### Density of Ti2GeC (P6_3/mmc) as a function of biaxial strain in the (10-10) plane

Goal: find the biaxial strain in the (10-10) plane at which the density of Ti2GeC (P6_3/mmc) reaches 5.513 g/cm³, within 0.006 g/cm³. Calculations with r2SCAN in the unnamed code. Runs are possible only at 0, +0.5, +1 and +1.5 %.

The first calculation, at +1 %, returns 5.555 g/cm³.
Current result: too high. Because stretching a crystal usually lowers its density, +1.5 % is the setting to try next. The run gives 5.516 g/cm³.
This is within tolerance of the target, so the search ends.